Using mBJ in VASP, we search for the strain along [001] under uniaxial stress at which the band gap of NiWO4 (P2/c) equals 3.02 eV to within 0.01 eV. Before these calculations were made, the crystal structures had been relaxed with a different method, r2SCAN. Here the choice is limited: a run can be performed at -3.6, -2.4, -1.2 and 0 %, and at no other setting.

Starting at 0 %, we obtain 2.94 eV. The first run was made at one end of the range of settings, and its value came out too low. Only settings on one side of it are left to try, so we turn next to −2.4 %, which gives 2.99 eV. A straight line through the last two runs reaches the target at about −3.8 %. The nearest available setting is −3.6 %, which gives 3.02 eV. Since this is within the tolerance of the target, the search ends at this point.